### Which pressure gives HfWMo2N4 (P2/m) the wanted mean nearest-neighbour distance

For HfWMo2N4 (P2/m), we vary the pressure and calculate the mean nearest-neighbour distance with PET-MAD-S 1.6 in UPET 0.3.1 until it meets 2.1833 Å, within 0.0009 Å. For this question, the workflow performs runs at 0, 2, 4, 6 and 8 GPa and at no intermediate setting.

The first run, at 0 GPa, gives 2.1925 Å. The current result is too high, and pressure usually brings the atoms closer together. The next run therefore uses 2 GPa and yields 2.1880 Å.

A linear estimate from the last two runs puts the target near 4.1 GPa. We run at 4 GPa, the closest available setting, and obtain 2.1835 Å. That is within the tolerance, which ends the search after three runs.